Which of 9 films that contain aluminium has an ionisation energy of 6.229 eV, within 0.080 eV? We calculate the ionisation energy with PBE+D3(BJ) in CP2K, one candidate at a time. All calculations start from crystal structures relaxed with LDA. From earlier calculations, we already know the band gap of each candidate. The table below lists these values.

| candidate | crystal structure | film | band gap (eV) |
|---|---|---|---|
| Al3GaSbAs3(010) | Cm | 8.1 Å | 0.939 |
| Al4C3(11-20) | R-3m | 5.0 Å | 0.204 |
| AlN(110) | zinc blende | 4.6 Å | 1.690 |
| GaAlAs2(010) | Cm | 7.9 Å | 1.615 |
| LuAl3O6(0001) | – | 9 Å, Lu at the surface | 1.206 |
| Al3GaO6(0001) | – | 9 Å, Ga at the surface | 4.028 |
| Al3InO6(0001) | – | 9 Å, In at the surface | 1.994 |
| Al2O3(0001) | – | 9 Å, Al at the surface | 4.952 |
| La2AlGaO6(11-20) | R-3 | 8.1 Å | 3.343 |

For films that contain aluminium, earlier results point to a simple trend: the band gap and the ionisation energy tend to rise together, so a larger band gap mostly means a higher ionisation energy. That trend guides our choice.

The search opens with GaAlAs2(010), whose calculated ionisation energy is 5.224 eV. We are too low, which points to a crystal with a larger band gap. With 3.343 eV, La2AlGaO6(11-20) fits, and it gives 6.200 eV. With that, this crystal meets the target of 6.229 eV, and no further candidates need checking.